## Which of the sheets that contain iodine reaches a target band gap

The target is a band gap of 3.04 eV, with a tolerance of 0.10 eV. We compute candidates from 8 sheets that contain iodine one after the other, using PBE in GPAW 26.7.0.

We take the mean nearest-neighbour distance of each candidate from earlier calculations and collect it in the table below.

| candidate | mean nearest-neighbour distance (Å) |
|---|---|
| Cd2PI | 2.6300 |
| AgHgI2 | 2.8628 |
| BiSbIBr5 | 2.8767 |
| AsI3 | 2.8941 |
| BiSbI3Br3 | 2.9308 |
| LuBiI6 | 3.0164 |
| YBiI6 | 3.0555 |
| Cr2I3Br3 | 2.6110 |

Earlier results indicate that, among sheets that contain iodine, the band gap is mostly larger when the mean nearest-neighbour distance is larger. We let this guide the search. We begin with Cr2I3Br3 and find 1.34 eV. Too low. Next comes AgHgI2, with a larger mean nearest-neighbour distance of 2.8628 Å. We obtain 0.00 eV. The result for AgHgI2 moves away from the target, against the rule of thumb. The mean nearest-neighbour distance is not all that counts. We continue the search. To raise the result, we pick YBiI6, whose mean nearest-neighbour distance is larger at 3.0555 Å. The calculation gives 3.01 eV. This crystal is the one the search looks for, and the search ends after three runs.